The target is a mean nearest-neighbour distance of 2.2353 Å for HfTa2C3 (Immm), with a tolerance of 0.0010 Å. The biaxial strain in the (001) plane is varied, and each setting is calculated with r2SCAN in the unnamed plane-wave code. Only the values -1.5, -1, -0.5 and 0 % can be sampled in the calculations.

We start at 0 %. The result is 2.2453 Å.

The last value was too high. It is known that stretching a crystal usually moves its atoms apart. This points to −1 % as the next setting. The run gave 2.2355 Å. This result lies close enough to the target of 2.2353 Å. The search stops after two runs.